The aim is to identify which of 8 crystals of two elements has a maximum zone-centre phonon frequency without LO shift of 224.0 cm⁻¹, within 10.0 cm⁻¹. The maximum zone-centre phonon frequency without LO shift is calculated for one candidate at a time, using LDA in CP2K 2026.2. The bulk modulus of each candidate is known from earlier calculations and is listed below.

```
candidate	structure	bulk modulus (GPa)
In2Te5	I4/m	23.14
Si7Sn	Pmm2	87.89
AlP	zinc blende	88.70
LaZn	CsCl type	56.45
ZnS	zinc blende	87.04
FeO	rock salt	238.39
TiC	rock salt	291.14
ZnTe	zinc blende	55.30
```

For crystals of two elements, previous results indicate that the maximum zone-centre phonon frequency without LO shift is mostly higher where the bulk modulus is higher. The next candidate is chosen on this basis. For LaZn, the first crystal considered, the calculation gives 119.4 cm⁻¹. Being below the target, this result points to a crystal with a higher bulk modulus. AlP, whose bulk modulus is 88.70 GPa, gives 444.4 cm⁻¹. As the result is too high, a candidate with a lower bulk modulus is taken next. For ZnS (87.04 GPa), the calculation gives 295.4 cm⁻¹. After three runs, the workflow stops with no result in the required range. The selection rule, applied to the values computed so far, indicates a bulk modulus between 56.45 GPa and 87.04 GPa for the wanted crystal. None of the candidates not yet computed lies in this range. The value closest to it is 295.4 cm⁻¹, obtained for ZnS.